Among 11 crystals of space group Cmcm, we seek a formation energy of -2.8460 eV/atom, allowing a deviation of 0.1000 eV/atom. Calculations with HSE06 in the unnamed code proceed one candidate at a time. Before any calculation, we have the mean atomic mass of every candidate, as follows.

| candidate | mean atomic mass (u) |
|---|---|
| BaNiO2 | 57 |
| TiAlAg2 | 73 |
| Ti2Nb | 63 |
| ZrPb2 | 169 |
| AgBF4 | 32 |
| Ti2Ta | 92 |
| Ti2V | 49 |
| SrO2 | 40 |
| Zr3AlN | 63 |
| ZrGa2 | 77 |
| MgVO3 | 25 |

For crystals of space group Cmcm, previous results indicate that mean atomic mass and formation energy mostly rise together, so that a higher mean atomic mass points to a higher formation energy. This serves as a guide in the search.

The first candidate is Ti2V, and its formation energy comes out as 0.1240 eV/atom. We are above the target and move to MgVO3, whose mean atomic mass of 25 u is lower. This gives -2.7871 eV/atom. The result meets the target of -2.8460 eV/atom, so this crystal is the one sought.